# Finding the biaxial strain in the (111) plane that gives Si (diamond) a chosen volume per atom

At which biaxial strain in the (111) plane does the volume per atom of Si (diamond) come to 19.8 Å³, within 0.1 Å³? This is answered with spline MEAM in LAMMPS 22 Jul 2025. The calculations cover only the settings -2.4, -1.2, 0, +1.2 and +2.4 %.

Starting at +2.4 %, the value is 20.7 Å³. The result so far is too high. Since stretching a crystal usually gives it more volume, the next setting is +1.2 %. It gives 20.3 Å³.

A linear estimate from the last two runs puts the target near −0.3 %. The closest available setting is 0 %, which gives 20.0 Å³. A straight line through the last two points crosses the target at about −0.8 %. The run at −1.2 %, the nearest setting, gives 19.7 Å³. This lies close enough to the target of 19.8 Å³. The search stops after four runs.